The target is a minimum direct gap of 3.35 eV, within 0.20 eV, and the candidates are 11 crystals of two elements. Calculations with rev-vdW-DF2 in VASP are run for one of them at a time. The crystal structures were relaxed beforehand with r2SCAN. The mean atomic mass is already known for each candidate, as listed below.

```
candidate    structure  mean atomic mass (u)
WO3             P4/ncc                    58
Nb2O5           I4/mmm                    38
Si11Ge            P3m1                    32
SiS2             I-42d                    31
BaCl2             Pnma                    69
Sc2O3             C2/m                    28
BP         zinc blende                    21
GeC5              P3m1                    22
SnO2            P6_222                    50
MgF2            rutile                    21
CsSb        P2_12_12_1                   127
```

For crystals of two elements, earlier results suggest that where the mean atomic mass is higher, the minimum direct gap is mostly smaller. That points us toward the next candidate.

1. We start with Sc2O3, which gives 3.94 eV.
2. Since the value is too high, we pick a candidate with a higher mean atomic mass. That is Si11Ge, at 32 u, which yields 0.93 eV.
3. The value falls short, so we go to SiS2, whose mean atomic mass of 31 u is lower. We obtain 3.29 eV.

The search is complete after three runs, since this crystal meets the requirement.